Choosing the pressure at which W (bcc) attains a required Fermi velocity

We want the pressure at which W (bcc) has a Fermi velocity of 8.303 ×10⁵ m/s, within 0.009 ×10⁵ m/s. To find it, runs are made with WC in Elk 10.4.9. The crystal structures had been relaxed beforehand with another method, PBEsol. Only the settings 0, 2.5, 5 and 7.5 GPa are available for calculation.

At 0 GPa, the starting point, the result is 8.248 ×10⁵ m/s. With the first run already at an end of the range and its value too low, there was just one direction left to go. Moving that way to 5 GPa gave 8.369 ×10⁵ m/s.

A straight line through the last two runs reaches the target at about 2.3 GPa. The nearest available setting is 2.5 GPa, which gives 8.309 ×10⁵ m/s. The value lies inside the tolerance, so the search finishes with three runs.

All of the runs set out above are collected in the following table, in the order in which they were made.

| pressure (GPa) | mean Fermi velocity (×10⁵ m/s) |
|---|---|
| 0 | 8.248 |
| 5 | 8.369 |
| 2.5 | 8.309 |